The question is which of 8 crystals that contain sodium has a minimum direct gap of 0.82 eV, within 0.20 eV. It is answered by calculating the minimum direct gap of the candidates one by one, with optB88-vdW in CP2K 2026.2.

The formation energy of each candidate is known from earlier calculations and is listed in the following table.

| candidate | structure | formation energy (eV/atom) |
|---|---|---|
| Na2Cd3Se4 | P-43m | -0.735 |
| CsNaYTlCl6 | F-43m | -2.212 |
| CsRbNaYCl6 | F-43m | -2.439 |
| Cs2NaSbCl6 | Fm-3m | -1.821 |
| CsKNaYCl6 | F-43m | -2.412 |
| Na2GaInS4 | I-4 | -1.064 |
| Na2Cd3Te4 | P-43m | -0.571 |
| NaGaTe2 | R3m | -0.363 |

In earlier results for crystals that contain sodium, crystals with a higher formation energy mostly showed a smaller minimum direct gap. Candidates are therefore picked with this trend in mind.

The search is started with CsKNaYCl6. Its minimum direct gap comes out as 5.04 eV. The value is too high. The next candidate is therefore Na2Cd3Te4, whose formation energy of -0.571 eV/atom is higher, and 0.76 eV is found for it. This result lies within the tolerance, and the search among the crystals is stopped here after two runs.